This search goes through 10 crystals with the rock-salt structure that contain oxygen to find one with a density of 5.60 g/cm³ within 0.20 g/cm³. Candidates are calculated one by one using RPBE in the unnamed plane-wave code.

The following table gives the known mean atomic mass for each candidate.

| candidate | mean atomic mass (u) |
|---|---|
| MnO | 35 |
| EuO | 84 |
| BaO | 77 |
| MgO | 20 |
| NiO | 37 |
| SrO | 52 |
| CaO | 28 |
| CdO | 64 |
| CoO | 37 |
| FeO | 36 |

Within crystals with the rock-salt structure that contain oxygen, earlier results link the two properties. Crystals with a higher mean atomic mass mostly have a higher density, and we pick the next candidate with this in mind.

The first candidate is CoO, and its density comes out as 6.27 g/cm³.

Too high. We pick CaO, whose mean atomic mass is lower at 28 u, and obtain 3.19 g/cm³.

Drawing a straight line through the last two points, we expect the target near a mean atomic mass of 35 u. We pick MnO (35 u), the nearest remaining, and get 5.09 g/cm³.

We are below the target. The next crystal, FeO, has a higher mean atomic mass (36 u) and gives 5.79 g/cm³.

This is the one we were looking for, found after four runs.